# Adjustment of the volume per atom of CdHgTeS (P3m1) by biaxial strain in the (0001) plane

The question addressed here is what biaxial strain in the (0001) plane gives CdHgTeS (P3m1) a volume per atom of 29.7 Å³, within 0.1 Å³. It is answered by a sequence of r2SCAN+rVV10 calculations in VASP 6.6.1. Calculations are available only at the following settings: -2, -1, 0, +1 and +2 %.

The initial setting is 0 %, and the corresponding result is 30.1 Å³.

So far the result is too high. It is known that stretching a crystal usually gives it more volume. The search therefore moves to -1 %, which yields 29.7 Å³.

With this result inside the tolerance, the search is complete after two runs.